Which of 11 crystals of two elements has a transverse speed of sound of 1.9 km/s, within 0.1 km/s, is determined by calculating the transverse speed of sound of one candidate at a time with MACE-MPA-0 in MACE 0.3.16.

For each candidate, the volume per atom from earlier calculations is given in the following table.

| candidate | structure | volume per atom (Å³) |
|---|---|---|
| Sc4O | Pm-3m | 19.041 |
| Cu7Mo6 | R-3m | 13.463 |
| NiTe | NiAs type | 18.739 |
| TaNb | CsCl type | 18.268 |
| Al9Ni | P-6m2 | 15.691 |
| TiMo2 | CdI2 type | 15.839 |
| La4Sn3 | I-43d | 33.527 |
| Ti2N | rutile | 12.309 |
| NiRu2 | P4/nmm | 13.078 |
| Y2O3 | Pnma | 13.182 |
| AlP | rock salt | 16.244 |

For crystals of two elements, earlier results indicate that the transverse speed of sound is mostly lower where the volume per atom is larger. This trend is used to select the next candidate. Sc4O is calculated first. Its transverse speed of sound is 3.6 km/s. As the result lies above the target, La4Sn3 is chosen next for its larger volume per atom of 33.527 Å³. It yields 1.9 km/s. With this result the target of 1.9 km/s is met within the tolerance, and the search among the crystals ends here.